Our aim is a mean nearest-neighbour distance of 2.9319 Å for AuSn8Sb (C222), within 0.0010 Å. The setting to vary is the biaxial strain in the (001) plane, and each run is an r2SCAN calculation in the unnamed code. Runs can be done at 0, +0.75, +1.5 and +2.25 %, but not at any setting in between or beyond.

The first run, at +1.5 %, gives 2.9451 Å.

The current result is too high. Given that stretching a crystal usually moves its atoms apart, the setting 0 % is the sensible next step, and it yields 2.9312 Å.

This result is close enough, so no further runs are needed.